### Looking through crystals of three elements for the right mean nearest-neighbour distance

We have 14 crystals of three elements and want one whose mean nearest-neighbour distance is 1.8637 Å, give or take 0.0300 Å. The mean nearest-neighbour distance is calculated with PBEsol in VASP, one candidate at a time.

Below is the mean atomic mass for every candidate, known before the search starts.

| candidate | structure | mean atomic mass (u) |
|---|---|---|
| FeNiIr2 | P-6m2 | 124.7 |
| HfTi3Se8 | C2/m | 79.5 |
| ZrAlNi2 | Heusler | 58.9 |
| ZrGe2O6 | C222 | 36.9 |
| Lu2YCd3 | P-3m1 | 129.3 |
| TiTaAl6 | Cmmm | 48.8 |
| TiAl2Ru | Heusler | 50.7 |
| Pd4SiGe | C2/m | 87.7 |
| Ge2SnN4 | R3m | 45.7 |
| Nb2Co3Ru | P6_3/mmc | 77.3 |
| Mg2SnS3 | P-3m1 | 43.9 |
| MnAl3N | P4/mmm | 30.0 |
| Si3GeC4 | R3m | 25.6 |
| SiSn2N4 | P2_1/m | 45.9 |

Earlier results for crystals of three elements show that those with a higher mean atomic mass mostly have a larger mean nearest-neighbour distance. We use this to guide the choice.

We began with ZrGe2O6, whose mean nearest-neighbour distance comes out at 1.7628 Å. The result is below the target, so the next pick has a higher mean atomic mass. That is SiSn2N4, with 45.9 u, and it gives 1.8611 Å. So this is the crystal we were looking for, and the search ends after two runs.